# Minimum direct gap of AlN (rock salt) as a function of pressure

Target: minimum direct gap of AlN (rock salt) equal to 5.70 eV (tolerance 0.02 eV). Varied: pressure. Method: PBE, SIESTA 5.4.2. No runs are provided outside the set 0, 1.5, 3 and 6 GPa.

The search starts at 0 GPa, which gives 5.52 eV.
After the first run, at a boundary setting, the value fell short of the target. The search continues on the one remaining side with 3 GPa, which yields 5.69 eV.
This is within the tolerance, and the search ends.